# The band gap of crystals that contain aluminium: finding a suitable crystal

Among 14 crystals that contain aluminium, we seek one whose band gap is 0.852 eV, to within 0.200 eV. Each candidate is calculated in turn with LDA, using SIESTA. Earlier work has established the mean nearest-neighbour distance of all candidates. The values are as follows.

| candidate | mean nearest-neighbour distance (Å) |
|---|---|
| Al5BN6 (R32) | 1.7254 |
| Al2Ru (antifluorite) | 2.4967 |
| TiNbAl6 (Cmmm) | 2.6690 |
| Al3NiCuRu (Amm2) | 2.4923 |
| AlIn5As2P4 (Cm) | 2.4720 |
| Al5Mo3 (P4/mmm) | 2.6646 |
| GaAlAs2 (R3m) | 2.4477 |
| Al2PtRh (P4/mmm) | 2.5917 |
| KAlO2 (Fd-3m) | 2.1075 |
| YAlO3 (R-3c) | 1.9401 |
| AlInSbP (R3m) | 2.4772 |
| AlInO3 (R32) | 1.9586 |
| Al2CuAg (P-6m2) | 2.5896 |
| YAl2GaN4 (C2/m) | 2.0441 |

Since earlier results for crystals that contain aluminium show that a larger mean nearest-neighbour distance mostly accompanies a smaller band gap, we let the mean nearest-neighbour distance guide the choice.

1. The search starts at Al3NiCuRu, whose calculated band gap is 0.000 eV.
2. The result falls short of the target. We therefore turn to GaAlAs2, whose mean nearest-neighbour distance is smaller at 2.4477 Å, and obtain 0.880 eV.

This meets the requirement, and the search is complete after two runs.